The goal here is to find, among 14 crystals that contain vanadium, a crystal with a formation energy of -0.6035 eV/atom, within 0.1000 eV/atom. Each candidate is calculated separately with PBEsol in Quantum ESPRESSO 7.5.

From earlier calculations, the candidates have the following values of mean nearest-neighbour distance.

| candidate | structure | mean nearest-neighbour distance (Å) |
|---|---|---|
| TiV2W | Heusler | 2.6491 |
| V2F | Fmmm | 1.9078 |
| Ta2V2WC5 | R-3m | 2.1394 |
| Zr2VMn4W | R-3m | 2.5927 |
| RbVF3 | cubic perovskite | 2.2389 |
| VWN2 | P-6m2 | 2.1036 |
| TaVO5 | Pmc2_1 | 1.7712 |
| TaV2Si3C6 | P3m1 | 1.9169 |
| Ti2Ta4NbVB8 | C2/m | 2.2309 |
| VZn3N3 | P6_3/mmc | 1.8772 |
| NaV4SbO12 | P-1 | 1.7714 |
| TiVSi3Ge | C2 | 2.5058 |
| VWGe4 | Pmc2_1 | 2.5583 |
| VGaO3 | R-3 | 1.9301 |

Among crystals that contain vanadium, earlier results suggest that the formation energy is mostly higher when the mean nearest-neighbour distance is larger. The search makes use of this trend. The first candidate is RbVF3, with a formation energy of -2.6117 eV/atom. The value lies below the target. We therefore choose a crystal with a larger mean nearest-neighbour distance, namely Zr2VMn4W (2.5927 Å), which gives -0.0864 eV/atom. From a linear estimate, a mean nearest-neighbour distance of about 2.5203 Å should hit the target. Of the remaining crystals, TiVSi3Ge is closest at 2.5058 Å, and its result is -0.5371 eV/atom. The search ends here, as this crystal matches what we were looking for.